Searching films with (110) faces for a given minimum direct gap

The question was which of 8 films with (110) faces has a minimum direct gap of 4.26 eV, within 0.08 eV. I calculated the minimum direct gap one candidate at a time with RPBE in SIESTA.

The table below collects the mean nearest-neighbour distance of the candidates from earlier calculations.

| candidate | crystal structure | film | mean nearest-neighbour distance (Å) |
|---|---|---|---|
| LuN(110) | rock salt | 10.1 Å | 2.2569 |
| AlN(110) | zinc blende | 10.8 Å | 1.8738 |
| TiO2(110) | rutile | 6.6 Å | 1.8699 |
| SiGeO4(110) | I4_1md | 6.5 Å | 1.7955 |
| ZrSiO4(110) | I4_1/amd | 9.4 Å | 1.7426 |
| Sn4PbTe5(110) | I4/mmm | 9.7 Å | 3.1889 |
| BSb(110) | zinc blende | 3.7 Å | 2.2316 |
| KNaAu2(110) | P4/mmm | 5.3 Å | 3.1463 |

Earlier results for films with (110) faces show that those with a larger mean nearest-neighbour distance mostly have a smaller minimum direct gap, so I used that to guide the choice. Starting with Sn4PbTe5(110), I got a minimum direct gap of 0.56 eV. Too low, so I picked ZrSiO4(110), whose mean nearest-neighbour distance of 1.7426 Å is smaller. Its result was 4.21 eV. That matches the target of 4.26 eV, so the search among the crystals ended here after two runs.